Calculations with Stillinger-Weber, run in LAMMPS 22 Jul 2025, are used to locate the biaxial strain in the (001) plane at which the mean nearest-neighbour distance of Cd4TeSeS2 (Cm) comes to 2.5478 Å, with a tolerance of 0.0020 Å. Calculations are available at -3, -2, -1 and 0 % and at no other settings.

The first run, at −2 %, gives 2.5574 Å.

With the current result too high, the next step follows from the fact that stretching a crystal usually moves its atoms apart. That step is −3 %, and its value is 2.5468 Å. Since this falls within the tolerance, the search is complete.